**Finding the strain along [1-100] under uniaxial stress that gives MgZn2Cd3S6 (P3m1) a chosen uniaxial stress**

The aim is to find the strain along [1-100] under uniaxial stress at which MgZn2Cd3S6 (P3m1) has a uniaxial stress of 0.9 GPa, to within 0.1 GPa. Each trial setting is calculated with PET-OMat-S using UPET. Runs are available at -1.5, -0.75, +0.75 and +1.5 % and at no other settings.

A first calculation at -0.75 % returns -0.4 GPa. The value obtained so far is too low. Since more stretching needs more tensile stress, the next run uses +0.75 %, which gives 0.4 GPa. The linear estimate from the last two runs is about +1.69 %. The nearest setting we can use is +1.5 %, and it gives 0.9 GPa. With this result inside the tolerance, we stop after three runs.